# A target density among crystals that contain aluminium

The aim is to find which of 11 crystals that contain aluminium has a density of 6.253 g/cm³, within 0.200 g/cm³. The density is calculated for one candidate at a time with r2SCAN in VASP. For every candidate, the mean atomic mass is known beforehand, as shown below.

| candidate | structure | mean atomic mass (u) |
|---|---|---|
| Al2AsN | P3m1 | 35.72 |
| Al2Ir | I4/mmm | 82.06 |
| YAl2InN4 | Pmmm | 39.21 |
| Al3In3WO12 | R3 | 42.17 |
| Al5P4N | Imm2 | 27.28 |
| Al2B2AsP3 | Amm2 | 30.43 |
| La2AlFeO6 | C2/m | 45.66 |
| YAl5N6 | P2/m | 25.65 |
| AlBiO3 | R3c | 56.79 |
| Al2BiAs | R3m | 84.47 |
| Ti5Al3N8 | C2/m | 27.02 |

For crystals that contain aluminium, earlier results show that a higher mean atomic mass mostly goes with a higher density, and the choice of candidates followed this trend.

1. For the first candidate, Al2Ir, the result is 9.634 g/cm³.
2. The value lies above the target. The next candidate, La2AlFeO6, has a lower mean atomic mass of 45.66 u and gives 6.580 g/cm³.
3. The last two results give a linear estimate of about 41.76 u for the mean atomic mass. Among the candidates left, Al3In3WO12 is closest with 42.17 u, and its result is 6.383 g/cm³.

The result matches the target of 6.253 g/cm³ within the tolerance, so this crystal is the one sought.